### Tuning the shortest interatomic distance of BeSe (zinc blende) by shear strain ε_xy

The goal is a shortest interatomic distance of 2.219 Å for BeSe (zinc blende), within 0.001 Å. The setting varied is the shear strain ε_xy. Calculations use PBEsol in the unnamed code. Calculations are restricted to the settings 0, +0.29, +0.57, +0.86, +1.14, +1.43, +1.71 and +2 %.

The search starts at +0.86 %. The result is 2.214 Å.
The value is too low. One run is not enough to know which way to go. A second run at 0 % provides this. It gives 2.221 Å.
A straight line through the last two runs reaches the target at about +0.25 %. The nearest available setting is +0.29 %. The run at +0.29 % gives 2.219 Å.
The result matches the target of 2.219 Å within the tolerance. No further runs are needed.